# Minimum direct gap screening across crystals of space group I4_1/amd

Calculations with PBE0 in VASP, done one candidate at a time, were used to find which of 9 crystals of space group I4_1/amd has a minimum direct gap of 5.631 eV, within 0.070 eV. The structures had been relaxed with PBEsol beforehand.

The mean atomic mass of each candidate is already known:

```
candidate,mean atomic mass (u)
TiO2,27
GeO2,35
LuVO4,48
LuNbO4,55
VInO4,38
HfO2,70
SnO2,50
ZrO2,41
LuAsO4,52
```

Earlier results for crystals of space group I4_1/amd show that those with a higher mean atomic mass mostly have a larger minimum direct gap. That guides the choice here. First candidate: ZrO2, with a minimum direct gap of 6.581 eV. Since the value is too high, a lower mean atomic mass is needed. TiO2, with 27 u, gives 4.728 eV. Linear estimate from the last two points: mean atomic mass about 34 u. Nearest candidate left: GeO2 at 35 u. Result: 5.625 eV. That is close enough to 5.631 eV to be within the tolerance, so this crystal is the one sought.